**Finding a target density among crystals that contain potassium**

We look for a density of 2.964 g/cm³, within 0.100 g/cm³, among 9 crystals that contain potassium. Each candidate is calculated in turn with PBE in Quantum ESPRESSO 7.5. Each candidate's mean atomic mass is known beforehand:

| candidate | structure | mean atomic mass (u) |
|---|---|---|
| KGe2Br5 | I4/mcm | 73 |
| K2Sr8Si3S5 | Fmm2 | 57 |
| KCrS2 | R-3m | 39 |
| KP2 | cubic Laves | 34 |
| KNaAu2 | P4/mmm | 114 |
| KNaTa2O6 | R3 | 52 |
| K2CdSe2O6 | R-3m | 40 |
| KIn2AgSe2 | P-3m1 | 89 |
| KGaF4 | I-4m2 | 31 |

For crystals that contain potassium, earlier results suggest that mean atomic mass and density rise together: a higher mean atomic mass usually means a higher density. This is how the candidates are chosen.

The first candidate is KGe2Br5, with a density of 3.723 g/cm³. Above the target. Next is K2Sr8Si3S5, with a mean atomic mass of 57 u, which is lower. The calculation gives 3.104 g/cm³. From the last two results, a straight line meets the target at a mean atomic mass of roughly 53 u. Among those left, KNaTa2O6 is nearest with 52 u, and its result is 5.932 g/cm³. Contrary to the rule of thumb, KNaTa2O6 lands further from the target. The mean atomic mass is clearly not all that counts. We continue. Since the value lies above the target, we take KGaF4, whose mean atomic mass is lower at 31 u. Its result is 2.965 g/cm³. Since this lies within the tolerance, the search ends with this crystal.